Matching a required substitution energy within a set of cadmium-doped crystals

Using SevenNet-0 in SevenNet, the substitution energy is calculated for one candidate after another, in order to find which of 16 cadmium-doped crystals reaches 0.79 eV within 0.10 eV. Earlier calculations give the following values of distance to the site's neighbours for the candidates.

```json
[
  {"candidate": "Al12CuRu", "crystal structure": "Amm2", "defect": "Cd-doped, cell of 56 atoms", "mean distance to neighbours (Å)": 2.98},
  {"candidate": "Al2CuAu", "crystal structure": "P2_1/m", "defect": "Cd-doped, cell of 32 atoms", "mean distance to neighbours (Å)": 2.89},
  {"candidate": "ScAlIn2N4", "crystal structure": "P2/m", "defect": "Cd-doped, −1% biaxial strain in the (001) plane, cell of 32 atoms", "mean distance to neighbours (Å)": 2.35},
  {"candidate": "GaInSe2", "crystal structure": "–", "defect": "Cd-doped, sheet, cell of 36 atoms", "mean distance to neighbours (Å)": 2.68},
  {"candidate": "ZnInAsSe", "crystal structure": "R3m", "defect": "Cd-doped, cell of 28 atoms", "mean distance to neighbours (Å)": 2.71},
  {"candidate": "LiF", "crystal structure": "I4/mmm", "defect": "Cd-doped, +0.5% biaxial strain in the (001) plane, cell of 32 atoms", "mean distance to neighbours (Å)": 2.32},
  {"candidate": "AlGaAsN", "crystal structure": "P3m1", "defect": "Cd-doped, −1% biaxial strain in the (0001) plane, cell of 36 atoms", "mean distance to neighbours (Å)": 2.32},
  {"candidate": "Al4Ga4As5P3", "crystal structure": "Pm", "defect": "Cd-doped, cell of 32 atoms", "mean distance to neighbours (Å)": 2.57},
  {"candidate": "Li3Bi", "crystal structure": "Fm-3m", "defect": "Cd-doped, cell of 32 atoms", "mean distance to neighbours (Å)": 3.04},
  {"candidate": "Ga2In2SeS3", "crystal structure": "Pm", "defect": "Cd-doped, cell of 32 atoms", "mean distance to neighbours (Å)": 2.65},
  {"candidate": "InN", "crystal structure": "wurtzite", "defect": "Cd-doped, cell of 36 atoms", "mean distance to neighbours (Å)": 2.27},
  {"candidate": "InGaZnO4", "crystal structure": "R3m", "defect": "Cd-doped, cell of 49 atoms", "mean distance to neighbours (Å)": 2.20},
  {"candidate": "AlB2", "crystal structure": "P6/mmm", "defect": "Cd-doped, cell of 24 atoms", "mean distance to neighbours (Å)": 2.57},
  {"candidate": "TiAl6W", "crystal structure": "C2/m", "defect": "Cd-doped, cell of 24 atoms", "mean distance to neighbours (Å)": 2.88},
  {"candidate": "InF3", "crystal structure": "R-3c", "defect": "Cd-doped, cell of 32 atoms", "mean distance to neighbours (Å)": 2.23},
  {"candidate": "GaInHgTe4", "crystal structure": "I-4", "defect": "Cd-doped, cell of 35 atoms", "mean distance to neighbours (Å)": 2.87}
]
```

The choice is guided by earlier results for cadmium-doped crystals: where the distance to the site's neighbours is larger, the substitution energy mostly takes a smaller value.

The first crystal calculated is Cd-doped InF3, with a result of 3.50 eV.

As the value exceeds the target, the next candidate should have a larger distance to the site's neighbours. This is Cd-doped GaInHgTe4, at 2.87 Å, which gives 0.10 eV.

The last two results suggest, by a linear estimate, a distance to the site's neighbours of about 2.74 Å. Cd-doped ZnInAsSe is closest among those left, at 2.71 Å. It yields 0.04 eV.

Against the rule of thumb, the result for Cd-doped ZnInAsSe lies further from the target. Evidently the distance to the site's neighbours does not account for everything, and the search goes on. As the value falls short of the target, the next candidate should have a smaller distance to the site's neighbours. This is Cd-doped Al4Ga4As5P3, at 2.57 Å, which gives 0.79 eV.

This lies within the tolerance, and the crystal is accordingly the one sought.